At which biaxial strain in the (001) plane does the minimum direct gap of ZrHfSi2O8 (I-4m2) come to 5.55 eV, within 0.03 eV? This is answered with LDA in the unnamed code. Values can be obtained at -3, -1.5, 0, +1.5 and +3 %, but not in between.

The first run, at 0 %, gives 5.25 eV. This lies below the target. To find the direction, a second run is made at +1.5 %. The result is 5.05 eV. Moving this way made the value worse. So −1.5 %, on the other side, is tried next. It gives 5.44 eV. A linear estimate from the last two runs puts the target near −2.3 %. The closest available setting is −3 %, which gives 5.56 eV. With this, the target is reached. Four runs were needed in total.